## Search over biaxial strain in the (0001) plane for a target volume per atom in MnSe (NiAs type)

For MnSe (NiAs type), the biaxial strain in the (0001) plane is adjusted until the volume per atom comes to 19.450 Å³, within 0.040 Å³. The volume per atom is calculated with PBE in VASP. Runs are available only at 0, +1, +2 and +3 %.

The search starts at 0 %. The result is 19.183 Å³. The last result was too low. The next setting was chosen on the side indicated by a known effect. That effect is that stretching a crystal usually gives it more volume. With +2 %, the value is 19.678 Å³.

A linear estimate from the last two runs puts the target near +1.1 %. The closest setting is +1 %, which gives 19.424 Å³. The value 19.424 Å³ at +1 % lies within the tolerance. The target of 19.450 Å³ is reached.

The table below lists all runs described above, in the order in which they were made.

```
strain (%)  volume per atom (Å³)
0                         19.183
2                         19.678
1                         19.424
```